### A screen of crystals that contain phosphorus for a chosen mean nearest-neighbour distance

Which of 10 crystals that contain phosphorus has a mean nearest-neighbour distance of 2.192 Å, within 0.020 Å? The mean nearest-neighbour distance is calculated for one candidate at a time with PBEsol in VASP. The mean atomic mass of each candidate is already known and is listed below.

| candidate | structure | mean atomic mass (u) |
|---|---|---|
| BaSn2P2 | I4/mmm | 87.3 |
| GeP2 | Pa-3 | 44.9 |
| Li2Zn2SbP | P-4m2 | 49.6 |
| P2C | Pa-3 | 24.7 |
| Al2In2AsP3 | Amm2 | 56.4 |
| Li4Zn4PN3 | P-43m | 30.2 |
| CaTi4P6O24 | R-3 | 22.9 |
| CdGeAs4P2 | P-6m2 | 68.3 |
| Al3In3SbAs3P2 | P31m | 69.5 |
| ZnInPS | R3m | 60.8 |

In earlier results for crystals that contain phosphorus, the mean nearest-neighbour distance mostly rises with the mean atomic mass, so that a higher mean atomic mass goes with a larger mean nearest-neighbour distance. The candidates are chosen accordingly.

The search begins with Al2In2AsP3, which gives 2.433 Å.

Since the value is too high, a candidate with a lower mean atomic mass is chosen next. This is GeP2, whose mean atomic mass is 44.9 u, and its result is 2.256 Å.

The result is above the target. The search therefore moves to a crystal with a lower mean atomic mass, Li4Zn4PN3 (30.2 u), which gives 2.180 Å.

The search is complete after three runs, because this crystal matches the target within the tolerance.